Calculations with rigid-ion Morse in LAMMPS were made to find at which pressure the density of Ti2SiSnO8 (Pmmm) would come to 5.089 g/cm³, with a tolerance of 0.020 g/cm³. Only the settings 0, 4, 8 and 16 GPa were open to calculation.

The first run, at 0 GPa, gave 4.969 g/cm³. So far the result had been too low. It is known that pressure raises the density. The search therefore moved to 8 GPa, and this gave 5.125 g/cm³.

The runs at 0 GPa and 8 GPa enclosed the target. The next setting, 4 GPa, was taken from between them and gave 5.050 g/cm³. Neither of the neighbouring settings 4 GPa and 8 GPa gave a result within the tolerance, although the target of 5.089 g/cm³ lay between them. Of the two, 8 GPa was closer, with 5.125 g/cm³. By a straight line between the results, the target corresponded to about 6.1 GPa.